Ta2B (I4/mcm): choice of share of B replaced by C for a target volume per atom

Question: which share of B replaced by C brings the volume per atom of Ta2B (I4/mcm) to 12.845 Å³, within 0.030 Å³? Method: PBEsol in the unnamed code. Runs are available only at 0, 25, 50, 75 and 100 %.

The first run, at 0 %, gives 13.375 Å³.

The search began at the end of the range. That first value was too high. So the remaining settings all lie on one side. Next comes 50 %, which gives 13.020 Å³.

The last two points, joined by a straight line, meet the target at about 75 %. The closest setting on offer is 75 %. There the value is 12.855 Å³.

This lies close enough to the target of 12.845 Å³. The search stops after three runs.